Finding the pressure that gives LaAsO4 (I4_1/amd) its target minimum direct gap

Task for LaAsO4 (I4_1/amd): tune the pressure until the minimum direct gap hits 4.169 eV, within 0.030 eV. All runs use LDA in VASP 6.6.1. The setup allows runs at 0, 4, 8, 12 and 16 GPa and at no other settings.

First run at 0 GPa: 4.017 eV. The value from the first run, at an end of the range, is too low. The search therefore continues on the remaining side with 8 GPa, and the result is 4.310 eV. We fit a straight line to the last two runs, which hits the target near 4.2 GPa. The run at 4 GPa, closest to that, gives 4.170 eV. The result falls within the tolerance, and the search ends.

All runs so far appear here in order:

| pressure (GPa) | minimum direct gap (eV) |
|---|---|
| 0 | 4.017 |
| 8 | 4.310 |
| 4 | 4.170 |